Which of 13 crystals of space group Pm has a density of 10.2 g/cm³, to within 0.3 g/cm³? We calculate the density with r2SCAN in VASP, one candidate at a time. For each candidate the mean atomic mass is known in advance, as shown in the following table.

```
candidate     mean atomic mass (u)
InBSbAs                       80.6
In3AgSbAsSe2                 100.9
PdPt3SiGe3                   117.2
Si5SnAs8                      61.3
TaNb3P2N2                     68.7
Pd2Pt2Si3Ge                   95.0
Ti2TaNbSi8                    49.5
Al2Ga2SbP3                    51.0
AlIn5Sb4As2                  103.2
Ge4Te3Se                      94.0
Zr3SiGe2N8                    39.9
Pt2Ir2Si3Ge                  116.4
Hf3NiSi4                      88.3
```

Earlier results for crystals of space group Pm show that those with a higher mean atomic mass mostly have a higher density. This guides the choice of the next candidate.

Our first choice is Zr3SiGe2N8. Its density is 4.6 g/cm³. To bring the value up, we pick Ge4Te3Se, whose mean atomic mass of 94.0 u is higher. This yields 5.8 g/cm³. Since this falls short, we choose a candidate with a higher mean atomic mass, namely PdPt3SiGe3 (117.2 u). Its result is 12.1 g/cm³. The linear estimate from the last two results places the target near a mean atomic mass of 110.2 u. The closest remaining candidate is Pt2Ir2Si3Ge, at 116.4 u, which yields 12.9 g/cm³. The result for Pt2Ir2Si3Ge moved away from the target, against the rule of thumb, so the mean atomic mass is evidently not all that counts. We continue the search. To bring the value down, we pick Pd2Pt2Si3Ge, whose mean atomic mass of 95.0 u is lower. This yields 10.3 g/cm³. So this crystal is the answer, matching 10.2 g/cm³ closely enough.